## Looking through crystals that contain tellurium for a target minimum direct gap

Among 12 crystals that contain tellurium, one with a minimum direct gap of 2.333 eV, within 0.070 eV, is wanted. The calculations are done with r2SCAN in VASP, candidate by candidate.

For each candidate we already have the formation energy from previous calculations:

\begin{tabular}{lrr}
\hline
candidate & structure & formation energy (eV/atom) \\
\hline
Cd6HgTe6Se & Cm & -0.531 \\
Zn2Cd2TeSeS2 & Amm2 & -0.730 \\
MgCdTe2 & I-42d & -0.809 \\
ZrAlAgTe4 & I-4 & -0.539 \\
Mg5TeSe4 & I-4m2 & -1.375 \\
LiAuTe4 & P2/c & -0.330 \\
Cd4TeSe2S & Cm & -0.692 \\
Pb4Te2SeS & P4/mmm & -0.527 \\
SnPb4TeS4 & R3m & -0.577 \\
MgCd2Te3 & P3m1 & -0.727 \\
Ag2HgSiTe3Se & Cm & -0.178 \\
Zn5Te4Se & I-4 & -0.615 \\
\hline
\end{tabular}

We can narrow the search with a trend seen in earlier results for crystals that contain tellurium: those with a higher formation energy mostly have a smaller minimum direct gap.

For Ag2HgSiTe3Se, the first candidate, the calculated minimum direct gap is 0.448 eV. That is too low. Moving to a lower formation energy, we take MgCdTe2, whose formation energy is -0.809 eV/atom. Its result is 2.096 eV. The value lies below the target. We therefore choose a crystal with a lower formation energy, namely Mg5TeSe4 (-1.375 eV/atom), which gives 2.685 eV. After three runs, the search ends without a match. From the results so far and the rule that guided the search, the crystal we are looking for should have a formation energy between -1.375 eV/atom and -0.809 eV/atom. However, none of the untried candidates falls in that range. The closest result was that of MgCdTe2, at 2.096 eV.